The aim is to find, among 10 crystals of three elements, one with a band gap of 5.059 eV (tolerance 0.200 eV). Each candidate is calculated in turn with PBE0 in VASP. The input structures are r2SCAN-relaxed.

The table lists the candidates and their mean atomic mass, which is known in advance.

```
candidate  structure  mean atomic mass (u)
SrBi2O6        P-31m                  66.8
Ag5Cl4F       I4/mmm                  70.0
Cs2SnSe3        C2/m                 103.6
CdSiO3           R-3                  37.7
SiGeO4          P312                  27.5
MnCdS2            Cm                  57.9
InAlN2        Pca2_1                  42.5
NaMgBi        P4/nmm                  85.4
TiZnO3           R-3                  32.2
In3As2P       C222_1                  87.5
```

Earlier results for crystals of three elements show that those with a higher mean atomic mass mostly have a smaller band gap. That guides the choice here.

Cs2SnSe3 first: 3.485 eV.

The result is too low. NaMgBi, whose mean atomic mass is 85.4 u and so lower, gives 1.365 eV.

For NaMgBi the value moved away from the target. The tendency with mean atomic mass does not hold here. Since the value is too low, a lower mean atomic mass is needed. TiZnO3, with 32.2 u, gives 5.511 eV.

From a straight-line estimate the target should lie at a mean atomic mass of about 38.0 u. Next is CdSiO3 (37.7 u), giving 4.937 eV.

That is close enough to 5.059 eV to be within the tolerance, so this crystal is the one sought.